The question is which biaxial strain in the (001) plane brings the density of states near the Fermi level of CoPt2 (I4/mmm) to 0.978 states/eV per atom within 0.006 states/eV per atom. I calculate this with LDA in FLEUR. The geometries used here had been relaxed with PBEsol in advance. Runs were possible only at -1, 0, +1 and +2 %, so the answer is limited to these settings.

My first run is at -1 % and yields 0.966 states/eV per atom.

The first run uses the setting at one end of the range and gives a value that is too low. Only settings on one side remain, so +1 % comes next. It gives 1.031 states/eV per atom.

The results at -1 % and +1 % bracket the target. At 0 %, between the two, I get 0.996 states/eV per atom.

None of the available settings gives a result within the tolerance. The target of 0.978 states/eV per atom sits between the values for -1 % and 0 %, which are neighbours. Of the two, -1 % is closer, at 0.966 states/eV per atom. Drawing a straight line between them, I estimate the target at about -0.6 %.